Finding the biaxial strain in the (001) plane at which TaCo6W (P4/mmm) reaches a target density

To answer at which biaxial strain in the (001) plane the density of TaCo6W (P4/mmm) reaches 12.92 g/cm³ within 0.02 g/cm³, runs with PBEsol in SIESTA 5.4.2 are carried out. Within this work, runs are possible at -0.8, 0, +0.8 and +1.6 % and at no other settings.

With 0 % as the first setting, the result is 13.14 g/cm³. It is known that stretching a crystal usually lowers its density. With the present value too high, the next run therefore uses +0.8 %, which yields 13.03 g/cm³. Linear estimation from the last two runs gives about +1.60 %. Of the available settings, +1.6 % lies nearest, and it yields 12.93 g/cm³. Since this result is close enough to the target of 12.92 g/cm³, the search ends.

The table below lists all runs described above, in the order in which they were carried out.

```
strain (%)  density (g/cm³)
0                     13.14
0.8                   13.03
1.6                   12.93
```